Using optB88-vdW in SIESTA, we look for the strain along [010] under uniaxial stress that brings the volume per atom of ZrTi2N3 (Immm) to 10.51 Å³, within 0.01 Å³. Keep in mind, though, that runs are possible at -3, -2, -1 and 0 % and nowhere in between.

Beginning at 0 %, the result is 10.58 Å³.

What we have so far is too high. Physics helps here: stretching a crystal usually gives it more volume. Following that, the next setting is -1 %, and it gives 10.52 Å³.

So we have hit the target of 10.51 Å³ within the tolerance, and it took two runs in total.